Among 14 crystals of space group Cm, we search for one with a band gap of 1.384 eV within 0.100 eV, calculating each candidate separately with LDA in GPAW. All geometries come from an earlier relaxation with PBEsol.

The table gives the known mean atomic mass of the candidates.

| candidate | mean atomic mass (u) |
|---|---|
| ScZr3Hf4Si4Ge4 | 90 |
| Ta4WMoC2N4 | 90 |
| Al2GaN3 | 28 |
| Ca2Si2AsP2Cl3 | 38 |
| Au5PS4Cl2 | 101 |
| Y2SiGeO7 | 36 |
| In2Ag2Sn | 113 |
| TaNbP2 | 84 |
| CdSiO3 | 38 |
| Al2In3N5 | 47 |
| Sb4Te3S3 | 97 |
| Sc2AlGaS6 | 38 |
| ZnSn5O6 | 63 |
| AlGaInN3 | 42 |

Since earlier results for crystals of space group Cm show that a higher mean atomic mass mostly comes with a smaller band gap, the mean atomic mass serves as a guide.

A first calculation on Au5PS4Cl2 returns 1.184 eV. To bring the value up, the next candidate has a lower mean atomic mass: ScZr3Hf4Si4Ge4 (90 u). It returns 0.000 eV. The value for ScZr3Hf4Si4Ge4 went the wrong way, which shows that mean atomic mass alone does not decide the outcome. We go on. To bring the value up, the next candidate has a lower mean atomic mass: ZnSn5O6 (63 u). It returns 0.877 eV. Drawing a straight line through the last two points suggests a mean atomic mass of roughly 47 u. We take Al2In3N5, with 47 u, and obtain 0.739 eV. Contrary to expectation, Al2In3N5 takes us further from the target, a sign that mean atomic mass is not all that counts. We continue searching. As the value falls short of the target, the next candidate should have a lower mean atomic mass. This is Y2SiGeO7, at 36 u, which gives 4.399 eV. By a straight line through the two latest results, the target lies near a mean atomic mass of 45 u. Trying AlGaInN3 (42 u) gives 1.339 eV. Since this crystal meets the target, the search is complete after six runs.